A series of r2SCAN calculations with the unnamed plane-wave code was used to identify the biaxial strain in the (10-10) plane at which the density of ScAl2InN4 (P3m1) comes to 4.370 g/cm³, within 0.008 g/cm³. Calculations are available only at the following settings: -1, 0, +1 and +2 %.

The first setting, 0 %, gives a value of 4.425 g/cm³. It is known that stretching a crystal usually lowers its density. As the value so far was too high, the search moved to +2 %, where the result was 4.321 g/cm³.

Drawing a straight line through the two most recent runs gives an estimate of about +1.1 %. The nearest setting available is +1 %, which yields 4.372 g/cm³. This lies within the tolerance of the target value, and the search therefore stops here.